# Finding a crystal with a given surface energy among films with (110) faces that contain phosphorus

We search 9 films with (110) faces that contain phosphorus for one with a surface energy of 0.30 J/m², within 0.06 J/m², computing candidates one by one with PET-OMat-S in UPET.

Earlier calculations give the mean nearest-neighbour distance of each candidate, listed below.

| candidate | crystal structure | film | mean nearest-neighbour distance (Å) |
|---|---|---|---|
| GaAlP2(110) | I-42d | 5.8 Å | 2.35 |
| BP(110) | zinc blende | 11.2 Å | 1.94 |
| In2AsP(110) | I-42d | 8.6 Å | 2.59 |
| ZnGeP2(110) | I-42d | 3.9 Å | 2.28 |
| IrGeP(110) | Pmn2_1 | 10.1 Å | 2.34 |
| WP(110) | I4_1md | 4.5 Å | 2.44 |
| Au2PbP2(110) | Cmcm | 12.7 Å | 2.42 |
| K3GaP2(110) | C2/c | 7.3 Å | 2.69 |
| In3AsP2(110) | P4mm | 5.6 Å | 2.58 |

Earlier results for films with (110) faces that contain phosphorus show that those with a larger mean nearest-neighbour distance mostly have a lower surface energy. This guides the choice of candidates.

A first run on GaAlP2(110) yields 0.86 J/m². Too high. Moving to a larger mean nearest-neighbour distance, we try In3AsP2(110) (2.58 Å) and get 0.28 J/m². With this result, the crystal that was looked for is found after two runs.